# Fe9Co7 (Pm-3m): setting the volume per atom by means of strain along [110] under uniaxial stress

The aim is to find the strain along [110] under uniaxial stress at which the volume per atom of Fe9Co7 (Pm-3m) reaches 11.408 Å³, within 0.007 Å³. This is determined by calculations with PBE in VASP. Calculations are available only at the following settings: -2.4, -1.6, -0.8 and 0 %.

Starting at 0 %, the value obtained is 11.501 Å³. At this stage the result is too high. It is known that stretching a crystal usually gives it more volume. The search therefore moves to -1.6 %, where the calculated value is 11.424 Å³. Since the previous step moved toward the target without reaching it, the setting is advanced to -2.4 %, where the result is 11.388 Å³. No available setting reproduces 11.408 Å³ within the tolerance. The neighbouring settings -2.4 % and -1.6 % bracket the target, and the better of them, -1.6 %, gives 11.424 Å³. A straight line through both results reaches the target at approximately -1.96 %.

The following table records every run described above, in the order of execution.

| strain (%) | volume per atom (Å³) |
|---|---|
| 0 | 11.501 |
| -1.6 | 11.424 |
| -2.4 | 11.388 |